This search asks which of 15 crystals of space group P4mm has a maximum zone-centre phonon frequency without LO shift of 336.7 cm⁻¹ to within 10.0 cm⁻¹. Candidates are calculated one by one with PBE, using VASP. Earlier calculations give the bulk modulus for every candidate, as listed here.

| candidate | bulk modulus (GPa) |
|---|---|
| Hf2Si2PCl | 115.76 |
| Hf2Ge2PI | 57.77 |
| MnCoPdPt | 133.61 |
| CoPdSiGe | 153.39 |
| AlAgPtIr | 162.34 |
| K2Na2PBr | 15.02 |
| Hf3TiC2N2 | 247.29 |
| AlNiAgPt | 146.00 |
| K2Ca2AsP | 23.28 |
| Hf2Si2PI | 53.64 |
| Cs2Rb2BrCl3 | 14.73 |
| RbTaO3 | 86.64 |
| AlGaCoRu | 188.69 |
| YSc2InN4 | 166.68 |
| WMoSi2Ge2 | 187.50 |

The choice is guided by a trend seen in earlier results for crystals of space group P4mm: a higher bulk modulus mostly means a higher maximum zone-centre phonon frequency without LO shift.

1. We start with MnCoPdPt, which gives 230.2 cm⁻¹.
2. Since the value is too low, we move to WMoSi2Ge2, which has a higher bulk modulus (187.50 GPa). The result is 363.0 cm⁻¹.
3. A linear estimate from the last two results places the target near a bulk modulus of 176.83 GPa. The closest remaining candidate is YSc2InN4, with 166.68 GPa. It gives 590.1 cm⁻¹.
4. With YSc2InN4, we moved away from the target, which the rule of thumb did not predict. The bulk modulus alone does not decide the outcome. The search continues. Since the value is too high, we move to AlNiAgPt, which has a lower bulk modulus (146.00 GPa). The result is 290.3 cm⁻¹.
5. From the last two results, a linear estimate suggests a bulk modulus of about 149.20 GPa. We take CoPdSiGe, the nearest remaining crystal at 153.39 GPa, and get 338.0 cm⁻¹.

This is the crystal we were after, which ends the search after five runs.